# WSeS (P-3m1): locating a target band gap as a function of number of layers

The number of layers at which the band gap of WSeS (P-3m1) reaches 0.789 eV, within 0.010 eV, is determined from LDA calculations performed with SIESTA. The crystal structures had been relaxed beforehand with PBE+D3(BJ). Only the settings 1, 2, 3 and 4 layers were accessible to the calculations.

The search is started at 3 layers, where 0.819 eV is obtained. This exceeds the target, and with only one run available the direction of change is unknown. A run at 2 layers gives 1.067 eV. As the value moved away from the target, the search is turned around, and the next run at 4 layers yields 0.786 eV. The tolerance is therefore satisfied, and the search was completed after three runs.

The calculations described above are collected below, ordered as they were performed.

```
layers  band gap (eV)
3               0.819
2               1.067
4               0.786
```